From 14 crystals that contain hafnium, a crystal with a Fermi velocity of 6.34 ×10⁵ m/s, within 0.20 ×10⁵ m/s, was sought. Each candidate was calculated individually with LDA in FLEUR. Structural relaxation had been carried out beforehand with r2SCAN, and those structures were used without change.

The table below lists the mean atomic mass, known in advance for each candidate.

| candidate | mean atomic mass (u) |
|---|---|
| HfRh3 (Cu3Au type) | 122 |
| Hf2C (CdI2 type) | 123 |
| ZrHfB2 (P4/mmm) | 73 |
| HfRu3 (Cu3Au type) | 120 |
| HfTa (P-3m1) | 180 |
| HfP2 (P6/mmm) | 80 |
| Hf2InC (R3m) | 121 |
| Hf2CN (R-3m) | 96 |
| HfMoCN (R3m) | 75 |
| HfAlNi2 (Heusler) | 81 |
| HfN (rock salt) | 96 |
| HfTiCN (R3m) | 63 |
| HfWCN (P3m1) | 97 |
| ZrHfSi2 (P4/mmm) | 81 |

Earlier results for crystals that contain hafnium had shown a tendency for those with a higher mean atomic mass to have a lower Fermi velocity, and the search made use of this.

1. For Hf2C, the first crystal calculated, the result was 3.21 ×10⁵ m/s.
2. The next candidate, HfAlNi2, was chosen for its lower mean atomic mass of 81 u, because the previous value was too low. It gave 3.85 ×10⁵ m/s.
3. The result was too low, so a crystal with a lower mean atomic mass was chosen next: HfTiCN, with a mean atomic mass of 63 u. It gave 6.45 ×10⁵ m/s.

This crystal met the requirement, and the search ended after three runs.